# Finding a target maximum zone-centre phonon frequency without LO shift in crystals of space group R-3

We search 8 crystals of space group R-3 for one with a maximum zone-centre phonon frequency without LO shift of 677.65 cm⁻¹, within 20.00 cm⁻¹. Each candidate is calculated separately with SevenNet-l3i5 in SevenNet. For all candidates, the mean atomic mass is known in advance:

```
candidate,mean atomic mass (u)
HfMnO3,56.29
Li2TaNbO6,38.37
Li2TaNbS6,48.01
Li2NbAsO6,27.77
Li2TaNbSe6,76.16
AlRuBi2O6,64.20
MoGeH2O6,26.66
Lu2ScAlO6,51.79
```

Among crystals of space group R-3, mean atomic mass and maximum zone-centre phonon frequency without LO shift mostly move in opposite directions: a higher mean atomic mass tends to mean a lower maximum zone-centre phonon frequency without LO shift. This guides our choice.

The first candidate is Li2TaNbSe6. Its maximum zone-centre phonon frequency without LO shift comes out as 294.80 cm⁻¹.

That falls short. A lower mean atomic mass should help, so we take Lu2ScAlO6 with 51.79 u. It yields 669.93 cm⁻¹.

That matches 677.65 cm⁻¹. The search ends after two runs.